The task is to find, among 12 crystals that contain phosphorus, one whose band gap is 2.20 eV to within 0.03 eV. Each candidate is calculated separately with PBE0@PBE in GPAW. The geometry of each crystal was taken from a previous relaxation with r2SCAN.

For all candidates, the mean atomic mass is known in advance:

```
candidate,mean atomic mass (u)
Sr3P4 (Fdd2),55
Al2Ga2SbAs2P (Ama2),62
Al2AsP (R3m),40
Al5InAs5P (Cm),55
GaInP2 (P-4m2),62
InP (zinc blende),73
Al5GaAs3P3 (P3m1),44
CaCd2P2 (P-3m1),65
AlGaIn2P4 (Pm),56
CdP2 (I4_122),58
GaIn2AsP2 (Imm2),73
Ag3PS4 (Pmn2_1),60
```

For crystals that contain phosphorus, earlier results show that mean atomic mass and band gap mostly move in opposite directions: a higher mean atomic mass usually means a smaller band gap. The choice follows from this.

We begin with Ag3PS4. Its band gap comes out as 3.01 eV. To bring the value down, we pick a crystal whose mean atomic mass is higher: GaIn2AsP2, at 73 u. The result is 1.83 eV. The result is below the target. We therefore turn to a crystal with a lower mean atomic mass, namely CaCd2P2 (65 u), and obtain 2.20 eV. This crystal meets the target of 2.20 eV within the tolerance, so it is the one we wanted.